For ZnGeN2 (P-6m2), the question is which pressure gives a volume per atom of 11.9 Å³, within 0.1 Å³. Calculations with PBE+D3(BJ), run in GPAW, are used to answer it. Keep in mind that runs exist only for 0, 4, 8 and 12 GPa, so the answer must be one of these settings.

We begin at 0 GPa, where the calculation gives 13.0 Å³. The value so far is too high. Since pressure lowers the volume per atom, the next setting to try is 8 GPa, which gives 11.9 Å³. This is close enough to 11.9 Å³ to stop, after two runs in total.